For LiNbO3 (R3c), the mean nearest-neighbour distance should reach 1.940 Å, give or take 0.001 Å. The setting varied is the share of Nb replaced by Ta, and each run uses SevenNet-l3i5+D3(BJ) in SevenNet. Runs are available only at the following settings: 0, 25, 50, 75 and 100 %.

A first run at 100 % yields 1.949 Å. A first run at the edge of the range gave too high a value. There is nothing further out to try, so the search moves inward to 50 %, which yields 1.940 Å. This result is close enough to the target of 1.940 Å, and the search stops after two runs.